Question: at which biaxial strain in the (0001) plane does the Young's modulus of AlInO3 (R3m) reach 219 GPa, within 2 GPa? The answer is obtained from PBEsol calculations in Quantum ESPRESSO 7.5. Calculations are available only at -2.4, -1.2, 0, +1.2 and +2.4 %.

Starting at 0 %, the value obtained is 231 GPa. This is too high. The direction of the dependence is not yet known, so a second run is made at -1.2 %. It gives 238 GPa. The straight line through the previous two results meets the target at roughly +2.1 %, so the next run is at +2.4 %, the closest setting available. It gives 214 GPa. A straight line through the last two runs reaches the target at about +1.6 %. The nearest available setting is +1.2 %, which gives 223 GPa. No setting meets the tolerance. The neighbouring settings +1.2 % and +2.4 % bracket the target 219 GPa, but neither result is close enough. The closest is +1.2 %, with 223 GPa. Linear interpolation between the two results reaches the target at about +1.7 %.

The following table lists all runs, ordered by time of execution.

| strain (%) | Young's modulus (GPa) |
|---|---|
| 0 | 231 |
| -1.2 | 238 |
| 2.4 | 214 |
| 1.2 | 223 |